Calculations with optB86b-vdW in VASP 6.6.1 were used to find at which pressure the lattice parameter c of MoN (NiAs type) came to 5.646 Å, within 0.002 Å. The available settings were limited to 0, 2.5, 5, 7.5 and 10 GPa, and no runs were made at other values.

A first calculation at 0 GPa yielded 5.677 Å. 2.5 GPa was tried next and gave 5.668 Å. It had been chosen because the value was too high and because pressure usually shortens the lattice parameters. A linear estimate from the last two runs gave about 8.6 GPa, and the calculation was therefore made at 7.5 GPa, the nearest setting, yielding 5.651 Å. From the last two runs, a linear estimate placed the target at roughly 9.0 GPa. The nearest setting available was 10 GPa, which gave 5.643 Å. The results for the neighbouring settings 7.5 GPa and 10 GPa lay on either side of 5.646 Å, and both were outside the tolerance. The closest was 5.643 Å, obtained with 10 GPa. Interpolating linearly between the two results gave about 9.1 GPa for the target.